## Screening crystals with the Heusler structure that contain iron for a chosen density

Here 9 crystals with the Heusler structure that contain iron are screened for a density of 8.3 g/cm³, with a tolerance of 0.3 g/cm³, by calculating one candidate after the other with LDA in GPAW 26.7.0.

Each candidate comes with a known mean atomic mass, listed here.

```
candidate  mean atomic mass (u)
FeIr2Sn                  139.75
VBeFe2                    42.91
AlFe2Sn                   64.35
MnFe2Si                   48.68
FeRu2Sn                   94.17
TiGaFe2                   57.32
MnAlFe2                   48.40
GaFeCo2                   60.86
FeOs2Sn                  138.75
```

Among crystals with the Heusler structure that contain iron, earlier results indicate that a higher mean atomic mass usually goes with a higher density. That trend is used to guide the search.

FeIr2Sn was calculated first and gives a density of 15.9 g/cm³. That is too high, so the next candidate should have a mean atomic mass that is lower: TiGaFe2, with 57.32 u. It gives 8.2 g/cm³. This crystal fits the requirement, so no further candidates need to be checked.